Using optB88-vdW in CP2K, calculate the formation energy of 9 crystals that contain boron one by one until one comes to -1.2241 eV/atom within 0.0400 eV/atom.

Before starting, the mean atomic mass of each crystal is available, as follows.

```
candidate	structure	mean atomic mass (u)
GaB4N5	R3m	18.3
AlB4N5	R3m	14.0
ScB3N4	Imm2	16.7
Al2GaB3As3N3	P-62m	35.2
B2AsN	Cmm2	27.6
InB4N5	R3m	22.8
BN	Fmm2	12.4
AlB7As2N6	Pm	21.0
B6As	R-3m	20.0
```

In earlier results for crystals that contain boron, a higher formation energy was mostly found together with a higher mean atomic mass. This steers the choice.

Began with InB4N5 and got -0.6378 eV/atom. Since the last result is too high, tried AlB4N5 (a lower mean atomic mass, 14.0 u) and got -1.2236 eV/atom. This crystal meets the target of -1.2241 eV/atom. Search ended after two runs.